Calculations with r2SCAN, run in GPAW 26.7.0, are used to locate the strain along [001] under uniaxial stress at which the minimum direct gap of Al2InSbAs2 (Imm2) comes to 0.99 eV, with a tolerance of 0.01 eV. Calculations are available at -3, -2, -1 and 0 % and at no other settings.

Starting at −2 % gives a value of 0.96 eV.

With only one value, and that one below the target, the direction of the next step is not yet known. A run at −1 % is therefore added, giving 0.94 eV.

Fitting a straight line to the last two runs gives an estimate of about −3.5 % for the target. With −3 % as the nearest available setting, the result is 0.99 eV.

Here the result agrees with the target of 0.99 eV to within the tolerance, and the search closes after three runs.